This workflow looks for the pressure that brings the minimum optical phonon frequency of Ga2TeSe (P-6m2) to 30.8 cm⁻¹, with a tolerance of 0.5 cm⁻¹. The calculations use PBE+D3(BJ) in GPAW. The set of settings for which runs can be carried out is fixed to 0, 1, 2, 3 and 4 GPa.

A first run is made at 0 GPa. It gives 19.8 cm⁻¹. Because the first run was made at an extreme setting and came out too low, every remaining choice lies on one side of it. The workflow therefore moves to 1 GPa, and this run returns 23.8 cm⁻¹. A straight line through the last two runs reaches the target at about 2.8 GPa. The nearest available setting is 3 GPa, which gives 29.8 cm⁻¹. Since the result moved toward the target but fell short, the next setting is 4 GPa, further in the same direction. It gives 32.2 cm⁻¹. Since 3 GPa and 4 GPa are neighbours among the available settings and their results bracket 30.8 cm⁻¹ without either being within the tolerance, no setting satisfies the search. The best available is 3 GPa, at 29.8 cm⁻¹. Linear interpolation gives about 3.4 GPa for the target.